Searching zinc vacancies for a target defect formation energy

Target: defect formation energy of 2.40 eV ± 0.10 eV among 11 zinc vacancies. Candidates are calculated one by one with PBEsol in VASP. Known outward shifts of the neighbours of the candidates, from earlier calculations:

<table>
<tr><th>candidate</th><th>crystal structure</th><th>defect</th><th>mean outward shift of neighbours (Å)</th></tr>
<tr><td>Mg3Zn3Se5O</td><td>R3</td><td>Zn vacancy (site 1 of 3), cell of 23 atoms</td><td>-0.147</td></tr>
<tr><td>ZnS</td><td>P6_3mc</td><td>Zn vacancy (site 3 of 3), cell of 35 atoms</td><td>-0.083</td></tr>
<tr><td>MgZnSn2O6</td><td>R3</td><td>Zn vacancy, cell of 39 atoms</td><td>0.148</td></tr>
<tr><td>MgZn4CdO6</td><td>P3m1</td><td>Zn vacancy (site 3 of 4), cell of 35 atoms</td><td>0.309</td></tr>
<tr><td>Zn5Te3Se2</td><td>R3m</td><td>Zn vacancy (site 1 of 5), cell of 29 atoms</td><td>-0.081</td></tr>
<tr><td>ZnBeSe2</td><td>R3m</td><td>Zn vacancy, cell of 27 atoms</td><td>-0.190</td></tr>
<tr><td>Zn3SeS2</td><td>R3m</td><td>Zn vacancy (site 5 of 6), cell of 35 atoms</td><td>-0.083</td></tr>
<tr><td>Mg2ZnCdO4</td><td>P3m1</td><td>Zn vacancy, cell of 31 atoms</td><td>0.184</td></tr>
<tr><td>Zn2PBr</td><td>R3m</td><td>Zn vacancy (3-fold site), cell of 27 atoms</td><td>-0.230</td></tr>
<tr><td>Zn4Hg2SeS5</td><td>R3m</td><td>Zn vacancy (site 1 of 4), cell of 35 atoms</td><td>-0.213</td></tr>
<tr><td>ZnCdTeSe</td><td>P3m1</td><td>Zn vacancy, cell of 35 atoms</td><td>-0.180</td></tr>
</table>

In earlier results for zinc vacancies, outward shift of the neighbours and defect formation energy mostly rise together: a larger outward shift of the neighbours goes with a higher defect formation energy. The next candidate is chosen on that basis. First candidate: the Zn vacancy in Mg3Zn3Se5O, defect formation energy 3.38 eV. To bring the value down, the Zn vacancy in Zn2PBr is chosen for its smaller outward shift of the neighbours (-0.230 Å). Result: 2.44 eV. The result is close enough to 2.40 eV, and the search ends with this crystal.